## A target ionisation energy and where to find it among films with (100) faces

We want a crystal with an ionisation energy of 4.62 eV, give or take 0.09 eV, from a set of 8 films with (100) faces. Each candidate gets its own r2SCAN calculation in VASP 6.6.1. The crystal structures were relaxed beforehand with PBEsol.

We have the band gap for all candidates from earlier calculations. They are listed here.

```
candidate        crystal structure             film  band gap (eV)
BaIF(100)                   P4/nmm           11.5 Å          4.336
Si3GeSn2(100)                 Imm2  8.2 Å, H-capped          1.112
Pb2SeS(100)                 P4/nmm            4.3 Å          1.915
MgGeO3(100)                   C2/m           18.5 Å          3.440
Cu2GeTe3(100)                 Imm2            4.3 Å          0.570
TiGeO4(100)                 Pmn2_1            8.7 Å          2.665
Cd5TeSe2S2(100)               Imm2            8.6 Å          1.957
Al2In3P5(100)                I-4m2            8.1 Å          1.489
```

Among films with (100) faces, a larger band gap has mostly gone with a higher ionisation energy in earlier results. That guides the choice here.

For Al2In3P5(100), the first candidate, the calculation gives 5.55 eV. The result is too high. We move to Cu2GeTe3(100), whose band gap is smaller at 0.570 eV, and get 4.67 eV. That fits the target of 4.62 eV. The crystal is found after two runs.